Finding the pressure that gives Ba2ZnMoO6 (Fm-3m) a chosen electronic permittivity

This section looks for the pressure at which the electronic permittivity of Ba2ZnMoO6 (Fm-3m) comes to 5.387 (to within 0.004). The calculations use PBE in the unnamed code. Runs are possible at 0, 4, 8, 12 and 16 GPa and at no other settings.

A first calculation at 8 GPa yields 5.366. This is below the target. With only one result, the direction is not yet known, so a second run at 16 GPa is needed. It yields 5.413.

The last two points, joined by a straight line, reach the target at about 11.6 GPa. The closest available setting, 12 GPa, gives 5.389. This is within the tolerance of the target, and the search is complete.